We want a crystal with a band gap of 2.43 eV, to within 0.10 eV, from a list of 12 crystals that contain lithium. The calculations, with optB88-vdW in VASP, go one candidate at a time. Before these calculations, each structure was relaxed with another method, PBE. The following table shows the mean atomic mass of each candidate, a property available before the search begins.

```
candidate     structure  mean atomic mass (u)
Li2TiWO6             R3                    34
LiCuHBr             R3m                    38
LiAlO2         I4_1/amd                    16
LiMg2In2Ni3       P-4m2                    58
Li2ZrWO6             R3                    38
LiIn2CuTe4          I-4                   101
Li2ZnSnS4         I-42m                    41
LiTiO2         I4_1/amd                    22
Li2HfWO6             R3                    47
LiLaRu2O6        P4/mmm                    44
NaLiSi2Ge2N6         Cm                    26
LiGaO2         I4_1/amd                    27
```

Among crystals that contain lithium, a higher mean atomic mass has mostly gone together with a smaller band gap in earlier results, and the search makes use of this.

The first candidate is Li2ZrWO6, whose band gap comes out at 3.12 eV.

The result is above the target. Turning to a crystal with a higher mean atomic mass, we pick Li2HfWO6 (47 u) and get 3.06 eV.

Too high, so we move to a higher mean atomic mass. The choice is LiMg2In2Ni3, whose mean atomic mass is 58 u, and its result is 0.00 eV.

After three runs, the search comes up empty. The results point to a mean atomic mass somewhere between 47 u and 58 u for the wanted crystal, but no remaining candidate has one there. The nearest was Li2HfWO6, at 3.06 eV.